### Matching a required formation energy within crystals that contain tungsten

Which of 11 crystals that contain tungsten has a formation energy of -0.7891 eV/atom, to within 0.0300 eV/atom? Each candidate is calculated in turn with PET-OMat-S in UPET 0.3.1. Each candidate's mean atomic mass is available beforehand and is given in the table.

```
candidate  structure  mean atomic mass (u)
ZrTa2CrW2       C2/m                145.47
NbW2C3      P6_3/mmc                 82.77
Ta3W2MoN6         P3                 90.88
RhIrWMo         Pmmm                143.73
CrW2MoN4        P3m1                 71.46
W2Mo            Fmmm                154.54
Ta2W2MoN5         C2                 89.56
GaW3N          Pm-3m                127.05
Nb3WC2            Cm                 81.10
TiTaWC3         C2/m                 74.78
Ti3Ru7W3         R3m                107.89
```

Earlier results for crystals that contain tungsten show that those with a higher mean atomic mass mostly have a higher formation energy, which guides the choice of candidate.

1. Starting with RhIrWMo, the result is -0.2457 eV/atom.
2. This is too high, so a crystal with a lower mean atomic mass is tried next: Ta3W2MoN6, whose mean atomic mass is 90.88 u. It gives -0.7837 eV/atom.

With this result the crystal sought has been found, and the search ends.